## Setting the mean nearest-neighbour distance of NbRu4MoC6 (P-6m2) by means of the strain along [0001] under uniaxial stress

At what strain along [0001] under uniaxial stress does the mean nearest-neighbour distance of NbRu4MoC6 (P-6m2) come to 2.139 Å, within 0.001 Å? Calculations with PBEsol in Quantum ESPRESSO 7.5 provide the answer. I could run the calculations only at the following settings: 0, +1.5, +3 and +4.5 %.

The first run, at +4.5 %, gave 2.161 Å. It is known that stretching a crystal usually moves its atoms apart. Because the current value was too high, this pointed to +1.5 % as the next setting, and the run there gave 2.146 Å.

From a straight line through the previous two runs, I estimated about +0.1 %. The nearest setting available was 0 %, where the value came out as 2.139 Å. The target is met at 0 %, with 2.139 Å.